## Screening crystals of space group P4/mmm by mean nearest-neighbour distance

Our goal is a mean nearest-neighbour distance of 2.198 Å, within 0.040 Å, among 11 crystals of space group P4/mmm. We compute the mean nearest-neighbour distance of one candidate after another with MACE-MPA-0 in MACE.

Our starting point is the mean atomic mass of each candidate, listed below.

```
candidate,mean atomic mass (u)
Fe6CoNi,56.59
LiTiCo6C2,43.24
BaSrTi2O6,41.67
Ti4NiRh5,76.47
HgPb3Te2S2,142.69
Ca6As2TeC,52.99
Sr2HfTaO6,63.07
W2MoO9,50.64
CdCuPb2O4,81.79
LaLuSc2O6,49.98
CeHfO4,63.77
```

Earlier results for crystals of space group P4/mmm show that those with a higher mean atomic mass mostly have a larger mean nearest-neighbour distance. We use this to guide the choice.

1. Our first choice, LiTiCo6C2, yields 2.012 Å.
2. That is too low, so we turn to a crystal with a higher mean atomic mass: Fe6CoNi, with 56.59 u. It gives 2.478 Å.
3. Linear estimate: a mean atomic mass of about 48.57 u. Among the remaining crystals, LaLuSc2O6 (49.98 u) comes nearest, and its result is 2.181 Å.

This is the crystal we are looking for, so the search stops here.